### Screening crystals of space group P-3m1 for a target Young's modulus

One candidate at a time, the Young's modulus is calculated with PET-OMat-S in UPET 0.3.1 until one of 13 crystals of space group P-3m1 gives 190.8 GPa within 10.0 GPa.

Earlier calculations give the following mean nearest-neighbour distance for the candidates.

```json
[
  {"candidate": "Sc5FeN6", "mean nearest-neighbour distance (Å)": 2.20},
  {"candidate": "Ta4V6GaSi", "mean nearest-neighbour distance (Å)": 2.59},
  {"candidate": "Sr2MgS3", "mean nearest-neighbour distance (Å)": 2.86},
  {"candidate": "Cd2SnTe2Se", "mean nearest-neighbour distance (Å)": 3.01},
  {"candidate": "HfRu2N3", "mean nearest-neighbour distance (Å)": 2.14},
  {"candidate": "FeNi2Ir", "mean nearest-neighbour distance (Å)": 2.53},
  {"candidate": "Ti2RuC2N", "mean nearest-neighbour distance (Å)": 2.14},
  {"candidate": "BaMg2Bi2", "mean nearest-neighbour distance (Å)": 3.11},
  {"candidate": "In3Ag5", "mean nearest-neighbour distance (Å)": 2.97},
  {"candidate": "Mn3CdTe4", "mean nearest-neighbour distance (Å)": 2.89},
  {"candidate": "Ni2HgSn", "mean nearest-neighbour distance (Å)": 2.64},
  {"candidate": "Rb4PdPtC4", "mean nearest-neighbour distance (Å)": 2.19},
  {"candidate": "Mn2CdSnO6", "mean nearest-neighbour distance (Å)": 1.99}
]
```

For crystals of space group P-3m1, mean nearest-neighbour distance and Young's modulus have mostly moved in opposite directions in earlier results: a larger mean nearest-neighbour distance, a lower Young's modulus. Candidates are picked accordingly.

Run 1: Sr2MgS3. Result 74.9 GPa. A smaller mean nearest-neighbour distance should raise the result. Candidate FeNi2Ir (2.53 Å) gives 234.0 GPa. The last two results, joined by a straight line, place the target near a mean nearest-neighbour distance of 2.62 Å. Of the remaining candidates, Ni2HgSn (2.64 Å) is closest. Result 105.5 GPa. From a linear estimate the target lies at a mean nearest-neighbour distance of about 2.57 Å. Ta4V6GaSi, with 2.59 Å, comes nearest of those left and gives 187.1 GPa. That matches the target within tolerance. The search ends with this crystal.